## Determination of the biaxial strain in the (0001) plane at which C (P6_3/mmc) attains a prescribed density

Calculations with rVV10, performed with the unnamed code, are used to establish at which biaxial strain in the (0001) plane the density of C (P6_3/mmc) comes to 2.10 g/cm³ within 0.01 g/cm³. The settings open to calculation are restricted to 0, +1, +2 and +3 %.

A first calculation is made at 0 %, giving 2.24 g/cm³. The value obtained so far is too high. Since stretching a crystal usually lowers its density, the next run is made at +1 %, which gives 2.19 g/cm³. From a straight line through the two most recent results, the target is expected at about +2.8 %. At +3 %, the closest setting available, 2.10 g/cm³ is obtained. Since this falls within the tolerance, the search is complete, three runs having been made.